Target density 6.700 g/cm³, tolerance 0.200 g/cm³, among 11 crystals of space group R-3m that contain oxygen. Calculations one candidate at a time, PBE in Quantum ESPRESSO.

Listed below, the mean atomic mass of every candidate, known beforehand.

```json
[
  {"candidate": "ZnSnO2", "mean atomic mass (u)": 54.02},
  {"candidate": "MnO", "mean atomic mass (u)": 35.47},
  {"candidate": "Ti2O3", "mean atomic mass (u)": 28.75},
  {"candidate": "NiO", "mean atomic mass (u)": 37.35},
  {"candidate": "K2Al2SO3", "mean atomic mass (u)": 26.53},
  {"candidate": "RbLaO2", "mean atomic mass (u)": 64.09},
  {"candidate": "Rb2Al2SO3", "mean atomic mass (u)": 38.12},
  {"candidate": "LaAuO2", "mean atomic mass (u)": 91.97},
  {"candidate": "Cs2Al2SO3", "mean atomic mass (u)": 49.98},
  {"candidate": "HfTaO4", "mean atomic mass (u)": 70.57},
  {"candidate": "LaAgO2", "mean atomic mass (u)": 69.69}
]
```

The choice of candidate relies on earlier results for crystals of space group R-3m that contain oxygen, in which a higher mean atomic mass mostly came with a higher density.

Starting with LaAuO2, the density comes out as 7.724 g/cm³. The result is too high. The next candidate is HfTaO4, with a lower mean atomic mass of 70.57 u. It gives 10.983 g/cm³. HfTaO4 does not follow the rule of thumb: its result is further from the target. Other factors besides the mean atomic mass play a part. A lower mean atomic mass should lower the result. Candidate Rb2Al2SO3 (38.12 u) gives 3.089 g/cm³. The last two results, joined by a straight line, place the target near a mean atomic mass of 52.96 u. Of the remaining candidates, ZnSnO2 (54.02 u) is closest. Result 6.785 g/cm³. That matches the target within tolerance. The search ends with this crystal.